## The refractive index of crystals of space group I-42m and the choice of a crystal

We now seek, among 8 crystals of space group I-42m, a crystal with a refractive index of 2.02, allowing 0.02. The refractive index is obtained with r2SCAN in the unnamed plane-wave code for one candidate after another. Previous calculations provide the band gap for all candidates. They are shown in the table that follows.

| candidate | band gap (eV) |
|---|---|
| BeCd3S4 | 2.147 |
| KMg2InS4 | 2.940 |
| Ca2AlAgS4 | 2.442 |
| ScGaCu2S4 | 1.256 |
| GaCd2AgS4 | 1.452 |
| Mg2ZnHgS4 | 2.186 |
| Al4CN2O | 2.478 |
| LiMg2GaS4 | 3.857 |

Within crystals of space group I-42m, earlier results show a larger band gap mostly paired with a lower refractive index, and this is what guides the choice here. For GaCd2AgS4, the first candidate, the calculation gives a refractive index of 2.41. The result lies above the target. We therefore turn to a crystal with a larger band gap, namely KMg2InS4 (2.940 eV), and obtain 2.03. With this, the crystal that matches the target of 2.02 has been found.